For GeSn (Pmma), the volume per atom depends on the share of Sn replaced by Si. The aim is to find the setting that gives 24.1 Å³ within a tolerance of 0.2 Å³, and GFN1-xTB calculations in tblite are used for this. It is assumed that runs are possible at 0, 25, 50 and 75 % and at no other settings.

The first run, at 50 %, gives 25.5 Å³. This is too high, and from a single run the direction of the next step cannot be known. A second run is therefore made at 75 %, giving 24.2 Å³. Since this lies within the tolerance, no further run is needed.